# Looking for the biaxial strain in the (001) plane that gives In2AsP (P-4m2) the wanted density

Goal for In2AsP (P-4m2): find the biaxial strain in the (001) plane at which its density reaches 5.17 g/cm³, within 0.01 g/cm³. We calculate this with PBEsol in GPAW. The available settings are limited to 0, +0.75, +1.5 and +2.25 %, and the answer must be sought among these.

Starting point 0 %, result 5.23 g/cm³. With the value too high and knowing that stretching a crystal usually lowers its density, we step over to +1.5 %. That run gives 5.17 g/cm³. That is within the tolerance, so the search stops here after two runs.